Here is how I found the pressure at which TiAl2PbO6 (I-42m) has a density of 6.43 g/cm³, to within 0.03 g/cm³. All runs were done with MACE-MPA-0 in MACE. I should add that I can only run the calculations at 0, 5, 10, 15 and 20 GPa and at nothing in between.

The first run, at 15 GPa, gave 6.96 g/cm³.

Since the value was too high and pressure raises the density, the sensible next step was 10 GPa. It gave 6.81 g/cm³.

From a linear estimate based on the last two runs, the target should lie near −2.7 GPa, so I went to the nearest available setting, 0 GPa, and got 6.43 g/cm³.

Since this lies within the tolerance, the search was complete after three runs.